At what biaxial strain in the (10-10) plane does TaNbC (P3m1) reach a mean nearest-neighbour distance of 2.1728 Å, to within 0.0010 Å? To find out, we run PBEsol calculations in VASP at several settings. You can choose from 0, +1.5, +3 and +4.5 %. Other settings cannot be run.

To begin, we calculate at 0 %. The result is 2.1782 Å. With the first run at the end of the range already too high, every remaining candidate lies on one side. The workflow picks +1.5 % and obtains 2.1727 Å. The result falls within the tolerance, which completes the search. For exactly 2.1728 Å, interpolation between the runs gives a setting of roughly +1.47 %.